# Adjusting the biaxial strain in the (100) plane to set the density of CuO (P4_2/mmc)

At which biaxial strain in the (100) plane does the density of CuO (P4_2/mmc) reach 6.02 g/cm³, within 0.01 g/cm³? Calculations with PBEsol in GPAW answer this. We are restricted to the settings 0, +1.5, +3 and +4.5 %, since these are the only ones for which calculations can be run.

The search starts at 0 %, where the calculation gives 6.11 g/cm³. The value so far is too high. Since stretching a crystal usually lowers its density, the next setting lies on the side that corrects this, and it is +3 %. It gives 5.94 g/cm³. Drawing a straight line through the last two results, we expect the target at about +1.6 %. The closest setting we can use is +1.5 %. It gives 6.02 g/cm³. The run at +1.5 %, giving 6.02 g/cm³, meets the target of 6.02 g/cm³. In all, three runs were needed.